The pressure is sought at which Ge5Te3Se2 (R-3m) has a volume per atom of 23.38 Å³, to within 0.04 Å³. The volume per atom is calculated with PBEsol using Quantum ESPRESSO. Runs can be performed at 0, 0.5, 1, 1.5 and 2 GPa, and at no other setting.

The first run, at 0 GPa, gives 23.95 Å³.

It is known that pressure lowers the volume per atom. As the value was too high, the search moved to 0.5 GPa, and the result was 23.76 Å³.

A straight line through the last two runs reaches the target at about 1.50 GPa. The nearest available setting is 1.5 GPa, which gives 23.40 Å³.

This meets the target within the tolerance. In total, three runs were needed.

Table of all runs, listed in the order in which they were carried out:

```
pressure (GPa)	volume per atom (Å³)
0	23.95
0.5	23.76
1.5	23.40
```